Finding the pressure at which CO2 (Pa-3) reaches a chosen band gap

Here I looked for the pressure that gives CO2 (Pa-3) a band gap of 8.785 eV, allowing a deviation of 0.030 eV. All runs used HSE06+D3 in VASP. One thing to be aware of is that the setting cannot be varied freely. Runs are possible at 0, 2, 4 and 8 GPa and at no other values.

At 0 GPa, the starting point, the result is 8.572 eV. Starting at an extreme setting has a useful consequence here: the value was too low, so every remaining candidate lies on the same side. The next run used 2 GPa and returned 8.791 eV. That is close enough to 8.785 eV, so no further runs were needed. An interpolation between the runs puts exactly 8.785 eV at about 1.95 GPa.